Tuning the volume per atom of CdHgTeS (R3m) by pressure

At which pressure does the volume per atom of CdHgTeS (R3m) reach 28.43 Å³, within 0.06 Å³? This was determined by Stillinger-Weber calculations in LAMMPS 22 Jul 2025. Results can be obtained at 0, 0.5, 1 and 2 GPa, but not at intermediate or further settings.

Starting at 0 GPa, the calculation returns 28.99 Å³.

The result up to this point is too high. Given that pressure lowers the volume per atom, the setting 1 GPa is taken next, and it gives 28.40 Å³.

The result is within the tolerance, so no further runs are needed. The search required two runs in total.

By interpolation between the calculated points, the value 28.43 Å³ corresponds to approximately 0.949 GPa.